The search covers 11 crystals of space group P-43m, looking for a minimum optical phonon frequency of 52 cm⁻¹ within 2 cm⁻¹. I calculated the minimum optical phonon frequency for one candidate at a time, with MACE-MPA-0 in MACE 0.3.16. What we did know from the start is the mean atomic mass of each crystal:

| candidate | mean atomic mass (u) |
|---|---|
| Ga3In5Pd4 | 100.75 |
| V4Ni4Si3Pb | 60.83 |
| Sn3P4 | 68.58 |
| Al4AsP3 | 34.47 |
| B4Sb3P | 54.94 |
| In4Sb3P | 106.94 |
| AlIn3N4 | 53.43 |
| Mg3Sb2P4 | 48.93 |
| Al4Sb3P | 63.02 |
| Ga4Sb3P | 84.39 |
| Cu3BiS4 | 65.98 |

The choice is guided by earlier results for crystals of space group P-43m: in those, a higher mean atomic mass mostly came with a lower minimum optical phonon frequency. The search begins with Mg3Sb2P4. Its minimum optical phonon frequency is 91 cm⁻¹. Too high, so the next choice is a crystal whose mean atomic mass is higher. That is Ga4Sb3P, at 84.39 u, and it comes out at 60 cm⁻¹. From a linear estimate based on the last two results, a mean atomic mass of about 93.54 u is needed. Among the remaining crystals Ga3In5Pd4, at 100.75 u, is nearest to that. It gives 54 cm⁻¹. This crystal is the answer, since its result is within the tolerance of the target.